**Locating a target shortest interatomic distance for Sn (diamond) by scanning the uniaxial strain along z**

This work finds, by PBEsol calculations with the unnamed code, the uniaxial strain along z for which the shortest interatomic distance of Sn (diamond) equals 2.817 Å to within 0.002 Å. We considered exclusively the values -2.5, -1.5, -1, 0, +1, +2.5 and +3 %.

Initially, at 0 %, the value is 2.832 Å. Because stretching a crystal usually moves its atoms apart, a result that is too high points to −2.5 % as the next setting. This run gives 2.809 Å. From a straight line through the two latest results, the target lies near −1.63 %. We use −1.5 %, the closest setting, and obtain 2.818 Å. This value is within the tolerance, and the search stops here after three runs.